# Identification of a crystal with a specified band gap among crystals of two elements

The search concerns which of 12 crystals of two elements has a band gap of 7.369 eV to within 0.300 eV. Candidates are evaluated one by one using r2SCANh in the unnamed code. All calculations were carried out on structures previously relaxed with PBEsol.

Known values of the mean atomic mass are given for all candidates in the following table.

| candidate | mean atomic mass (u) |
|---|---|
| SiO2 (Pbcn) | 20.03 |
| GeO2 (Pbcn) | 34.88 |
| Si2C3 (R3m) | 18.44 |
| TiO2 (P3_221) | 26.62 |
| SnO2 (Pbcn) | 50.24 |
| ZrSe2 (P2_1/c) | 83.06 |
| HfO2 (P4_2/mnm) | 70.16 |
| ZrS2 (P2_1/c) | 51.78 |
| SiO2 (P3_221) | 20.03 |
| GeO2 (rutile) | 34.88 |
| GeO2 (P3_221) | 34.88 |
| CO2 (I-42d) | 14.67 |

The choice of candidates is guided by earlier results for crystals of two elements, in which those with a higher mean atomic mass mostly show a smaller band gap.

GeO2 (rutile) is calculated first and gives 3.288 eV. The result lies below the target, and the next candidate is therefore CO2, whose mean atomic mass is lower at 14.67 u. A value of 9.605 eV is obtained. The value exceeds the target, so a candidate with a higher mean atomic mass is chosen. For SiO2 (Pbcn) (20.03 u), 7.562 eV is obtained. This crystal is therefore the one sought, and the search was ended after three runs.